Pressure required for a given lattice parameter a of LiBr (rock salt)

This search looks for the pressure that gives LiBr (rock salt) a lattice parameter a of 5.4813 Å, allowing 0.0060 Å. All runs are done in SevenNet 0.13.0 with SevenNet-0. The settings at which a run can be performed are 0, 0.5, 1 and 1.5 GPa, and no intermediate values are available.

The first run, at 0 GPa, gives 5.5313 Å.

So far the result is too high. It is known that pressure usually shortens the lattice parameters. The next setting is therefore 0.5 GPa, and it yields 5.4839 Å.

The value is within the tolerance. The search ends.